We calculate the substitution energy of 14 aluminium-doped crystals one after another, with PET-OMat-S in UPET, until one lands within 0.2 eV of −1.5 eV. From earlier calculations, the candidates have the following changes in volume per atom:

| candidate | crystal structure | defect | change in volume (%) |
|---|---|---|---|
| YB6 | Pm-3m | Al-doped, cell of 28 atoms | 7.1 |
| SiSnC2 | R3m | Al-doped, cell of 28 atoms | −2.1 |
| Li6ZnO4 | P4_2/nmc | Al-doped, cell of 44 atoms | −0.4 |
| Cd2Sn2AsP3 | C2 | Al-doped, cell of 32 atoms | −1.1 |
| Co | hcp | Al-doped, cell of 36 atoms | 0.6 |
| Zn3Cd3SeS5 | Cm | Al-doped, cell of 24 atoms | 0.6 |
| KMgF3 | cubic perovskite | Al-doped, cell of 35 atoms | −0.3 |
| Si4Ge3C | P-43m | Al-doped, cell of 32 atoms | 0.6 |
| Ge3N4 | P31c | Al-doped, cell of 28 atoms | 0.1 |
| Si5GeSn2 | R3m | Al-doped, cell of 32 atoms | 0.8 |
| Ga5As3P2 | R3m | Al-doped, cell of 30 atoms | −0.1 |
| FeSn | P6/mmm | Al-doped, cell of 36 atoms | −1.1 |
| Li3Ga2 | R-3m | Al-doped, cell of 35 atoms | 0.5 |
| HfNi2Si2 | I4/mmm | Al-doped, cell of 25 atoms | 1.4 |

Among aluminium-doped crystals, earlier results show that a larger change in volume per atom mostly goes with a higher substitution energy. This guides the choice. We start with Al-doped Ga5As3P2. Its substitution energy comes out as −0.4 eV. The value is too high. Next comes Al-doped SiSnC2, with a smaller change in volume per atom of −2.1 %, and it gives −1.5 eV. That is within the tolerance, so this crystal is the one sought. The search stops here.